### Locating the biaxial strain in the (001) plane at which Zr3NbO8 (P-4m2) reaches a target volume per atom

This section determines the biaxial strain in the (001) plane that gives Zr3NbO8 (P-4m2) a volume per atom of 10.736 Å³, within 0.020 Å³, from PBEsol calculations in VASP. The available settings are limited to -3, -2, -1 and 0 %.

At 0 %, the first calculation yields 10.888 Å³. We know that stretching a crystal usually gives it more volume. As the present value is too high, the search continues with −2 % and obtains 10.568 Å³.

A linear estimate from the last two runs places the target near −0.9 %. We run the closest available setting, −1 %, and obtain 10.724 Å³. The search therefore ends after three runs, since the result falls within the tolerance.

We summarize all of these runs in the table below, listed in the order in which they ran.

<table>
<tr><th>strain (%)</th><th>volume per atom (Å³)</th></tr>
<tr><td>0</td><td>10.888</td></tr>
<tr><td>−2</td><td>10.568</td></tr>
<tr><td>−1</td><td>10.724</td></tr>
</table>